### The minimum direct gap of crystals that contain yttrium: looking for a match

The task is to find, among 13 crystals that contain yttrium, a crystal with a minimum direct gap of 6.781 eV give or take 0.200 eV. We work through the candidates one by one, using HSE06@PBE in GPAW. The atomic positions and cell shapes were relaxed in advance, using r2SCAN.

We already know the mean atomic mass of all candidates, as the following table shows.

| candidate | structure | mean atomic mass (u) |
|---|---|---|
| La2Y2N3F3 | Pm | 55 |
| Y4SiO8 | C2/m | 39 |
| YAlInN3 | Imm2 | 45 |
| LuYAl2O6 | R3 | 41 |
| YAlO3 | Pnma | 33 |
| LaYAl2O6 | I-42m | 38 |
| Sr2YSbO6 | Fm-3m | 48 |
| Y2Mg3Bi4 | P-43m | 121 |
| YOF | P4/nmm | 41 |
| Y2Si2O7 | P2_1/c | 31 |
| YAlO3 | Imma | 33 |
| YGaN2 | P-4m2 | 47 |
| Y2ZnP2Br2 | R3m | 66 |

When choosing among crystals that contain yttrium, it helps that a higher mean atomic mass has mostly gone with a smaller minimum direct gap in earlier results for such crystals. We let this guide the search.

Our first calculation is for La2Y2N3F3, with a result of 3.314 eV. Too low. The next candidate should have a lower mean atomic mass, so we pick Y2Si2O7, with 31 u, and get 6.843 eV. With that, this crystal meets the target of 6.781 eV, and no further candidates need checking.